Target: a volume per atom of 11.772 Å³, within 0.500 Å³, among 15 crystals that contain lead. Each candidate is calculated with LDA in VASP, one after the other. For all candidates, the mean atomic mass is known beforehand:

```json
[
  {"candidate": "Si2PbN4", "structure": "I-42d", "mean atomic mass (u)": 45.6},
  {"candidate": "TiPbSeO2", "structure": "P4/mmm", "mean atomic mass (u)": 73.2},
  {"candidate": "Pt3Pb", "structure": "Cu3Au type", "mean atomic mass (u)": 198.1},
  {"candidate": "BaPbO3", "structure": "cubic perovskite", "mean atomic mass (u)": 78.5},
  {"candidate": "Pt3PbS4", "structure": "Pmmm", "mean atomic mass (u)": 115.1},
  {"candidate": "Ba2ZrPbO6", "structure": "Fm-3m", "mean atomic mass (u)": 66.9},
  {"candidate": "Si3Pb3C2", "structure": "P3m1", "mean atomic mass (u)": 91.2},
  {"candidate": "ZrTi2Pb3O9", "structure": "Pmm2", "mean atomic mass (u)": 63.5},
  {"candidate": "Zn4PbSe5", "structure": "Imm2", "mean atomic mass (u)": 86.4},
  {"candidate": "SiPbS4", "structure": "P-4m2", "mean atomic mass (u)": 60.6},
  {"candidate": "Pb3TeSe2", "structure": "P-3m1", "mean atomic mass (u)": 151.2},
  {"candidate": "SiGePb6O2", "structure": "P4/mmm", "mean atomic mass (u)": 137.6},
  {"candidate": "HfTi2Pb3O9", "structure": "Cmmm", "mean atomic mass (u)": 69.3},
  {"candidate": "PbO", "structure": "P4/nmm", "mean atomic mass (u)": 111.6},
  {"candidate": "BaTi2PbO6", "structure": "P4/mmm", "mean atomic mass (u)": 53.6}
]
```

The choice of candidate follows a trend from earlier results for crystals that contain lead: where the mean atomic mass is higher, the volume per atom is mostly larger as well.

The first candidate is PbO, with a volume per atom of 18.989 Å³. With the value too high, BaTi2PbO6 follows, with a lower mean atomic mass of 53.6 u. It yields 12.056 Å³. With this value inside the tolerance, the crystal is the one sought, and the workflow finishes after two runs.